### Screening crystals that contain zinc by minimum optical phonon frequency

Question: which of 12 crystals that contain zinc has a minimum optical phonon frequency of 94.2 cm⁻¹, within 5.0 cm⁻¹? The minimum optical phonon frequency is calculated with PET-OMat-S in UPET 0.3.1, one candidate at a time. Known bulk moduli of the candidates, from earlier calculations:

| candidate | bulk modulus (GPa) |
|---|---|
| Zn4Hg2Te4SeS (C2) | 43.1 |
| ZnNiCuPt (Pmm2) | 164.1 |
| BaCa7Zn4S12 (Pm) | 48.6 |
| MnZnGe (P4/nmm) | 107.3 |
| Zn6Te3Se2S (Pm) | 49.3 |
| MgZnO2 (R-3m) | 152.8 |
| MgZn3Se4 (P3m1) | 52.2 |
| NaScZn4As4 (P2/m) | 58.6 |
| ZnAl2FeNi2 (Pm) | 155.3 |
| ZnSiCS (R3m) | 124.5 |
| ZnCd5Se4S2 (P3m1) | 48.6 |
| ZnAl3Ni4 (P4/mmm) | 154.8 |

Earlier results for crystals that contain zinc show that those with a higher bulk modulus mostly have a higher minimum optical phonon frequency. This guides the choice.

The first candidate is Zn6Te3Se2S. Its minimum optical phonon frequency comes out as 38.2 cm⁻¹. To raise the result, the next crystal has a higher bulk modulus: MnZnGe, 107.3 GPa, giving 92.4 cm⁻¹. With this result the target 94.2 cm⁻¹ is met, and this crystal is the answer.